Calculations with SCAN in VASP are used to find, among 14 crystals that contain silicon, one whose effective hole mass is 2.5 mₑ within 0.1 mₑ. Candidates are taken one at a time. Previous calculations give the band gap for each of the candidates. These values are set out in the table that follows.

```
candidate,structure,band gap (eV)
KAlSiO4,P6_3,5.2
Si3SnO8,Immm,4.5
KScSiO4,P6_3,4.7
SiGeSn2O8,Immm,2.2
SiGe,wurtzite,0.7
Si3GeO8,C2,5.4
SiGeSn2O8,Pmmm,1.8
KGaSiO4,P6_3,4.6
Mg4SiGeO8,F-43m,4.7
BaNa2SiS4,I-42m,3.4
HfSiO4,Cmmm,2.4
La3AgSiS7,P6_3,2.3
Si2SnC3,I-4m2,1.4
Si3P4,P-43m,0.7
```

Earlier results for crystals that contain silicon show that those with a larger band gap mostly have a larger effective hole mass. This trend, which holds for crystals that contain silicon, guides the choice of candidates.

1. The first candidate is Si3P4, with an effective hole mass of 0.3 mₑ.
2. Too low, so the search moves to a larger band gap. KAlSiO4, at 5.2 eV, yields 2.0 mₑ.
3. This is too low, so the next candidate has a larger band gap: Si3GeO8, with 5.4 eV. It gives 2.5 mₑ.

This is the crystal sought, as its value is close enough to 2.5 mₑ.